The task is set for Na2SO4 (Fddd). At which thickness of a film with (001) faces does its band gap come to 4.572 eV, within 0.007 eV? Calculations with PBE in VASP 6.6.1 are used to answer this. Only the settings 6.2, 9.4, 12.5 and 15.6 Å are available for runs.

At 12.5 Å, a first value of 4.695 eV is obtained.
This result is too high. To find the direction, a second run is needed. At 9.4 Å, it gives 4.648 eV.
The direction was right, but the step was too short. The next run is made at 6.2 Å. The result is 4.576 eV.
This lies within the tolerance of the target. The search is finished after three runs.